### Finding the biaxial strain in the (001) plane at which Na2FeO3 (Cmc2_1) attains a chosen effective hole mass

This section concerns the biaxial strain in the (001) plane needed for the effective hole mass of Na2FeO3 (Cmc2_1) to reach 1.962 mₑ, within a tolerance of 0.010 mₑ. I ran revTPSS calculations in VASP at successive settings. All calculations start from structures that I relaxed previously with PBEsol. Calculations can be carried out only at the following settings: -0.5, 0, +0.5 and +1 %.

I started the search at -0.5 %, which gave 2.144 mₑ. Starting from an extreme setting gave a value that was too high. With every remaining setting on one side, +0.5 % was tried next, and the result was 1.958 mₑ. With this value inside the tolerance, I stopped the search after two runs in total.